This example searches among 10 crystals of four elements. The goal is a Debye temperature of 726 K, within 7 K. Each run calculates one candidate with PET-OMat-S+D3(BJ) in UPET.

The mean atomic mass of each candidate is already known. It is listed below.

```
candidate	structure	mean atomic mass (u)
Mn3HgSeS3	Pm	68
Ga4Sb2AsP	I-42m	79
AlInSbAs	Pm	85
Mg3Zn3Te5Se	P31m	82
CsSrI2Cl	Pm	102
MgZn4Se4S	R3m	63
BeCd2Te2Se	P3m1	95
YScAlN3	P3m1	34
MgSn2I3Br3	P-31m	98
MgZnSi2As4	I-4	56
```

Among crystals of four elements, a higher mean atomic mass mostly goes with a lower Debye temperature. This is known from earlier results, and it guides our choice.

For AlInSbAs, the first candidate, we get 248 K. This is too low. So we pick a crystal with a lower mean atomic mass: YScAlN3, with 34 u. It gives 723 K. This crystal meets the target of 726 K. We stop after two runs.